# Finding a crystal with a wanted band gap among crystals that contain oxygen

Goal of this workflow: among 11 crystals that contain oxygen, find one whose band gap is within 0.10 eV of 3.48 eV. The candidates are calculated one at a time in Quantum ESPRESSO at the PBE level. From earlier calculations, the formation energy of every candidate is already known:

\begin{tabular}{lrr}
\hline
candidate & structure & formation energy (eV/atom) \\
\hline
TaNb3O8 & Cmmm & -2.54 \\
LuBiO3 & I4/mcm & -1.58 \\
LaZrTaO6 & P312 & -3.24 \\
Sr4ZrHfO8 & P2/m & -3.14 \\
ZrPbSeO2 & P4/mmm & -1.84 \\
Al3InCd2O8 & R-3m & -2.14 \\
K3ScV2O8 & P-3m1 & -2.57 \\
Li4MnCuO4 & P2/m & -1.50 \\
TiIn2MoO6 & P4/mmm & -1.78 \\
Ca3Zr2O7 & I4/mmm & -3.10 \\
LiMnPO4 & R-3 & -2.04 \\
\hline
\end{tabular}

In earlier results for crystals that contain oxygen, the band gap was mostly smaller where the formation energy was higher. We use that to pick the next candidate.

First up is LiMnPO4. The calculation gives a band gap of 1.88 eV.

The result is below the target. Next is TaNb3O8, whose formation energy is lower at -2.54 eV/atom, and it comes out at 0.00 eV.

With TaNb3O8, the result moved away from the target. The formation energy is a useful guide here, but not a complete one. Since we fell short, the next choice is Sr4ZrHfO8, with a lower formation energy of -3.14 eV/atom. Its result is 3.54 eV.

That matches 3.48 eV within the tolerance, so this crystal is the one, found after three runs.